The workflow varies the share of Cd replaced by Mg for CdO (zinc blende). It stops when the calculated mean nearest-neighbour distance is within 0.010 Å of 2.015 Å. All runs use PBEsol in GPAW 26.7.0. Runs are possible only at the following settings: 0, 25, 50, 75 and 100 %.

The search starts at 0 %. The result is 2.186 Å. An extreme setting was used first. Its result is too high. This leaves the settings on one side only. The workflow selects 25 % from them and obtains 2.061 Å. The direction was right, but the step was too small. A run at 75 %, further along, follows. The result is 2.012 Å. The target of 2.015 Å is reached within the tolerance. The search stops after three runs. Interpolation gives about 71.9 % as the setting for exactly 2.015 Å.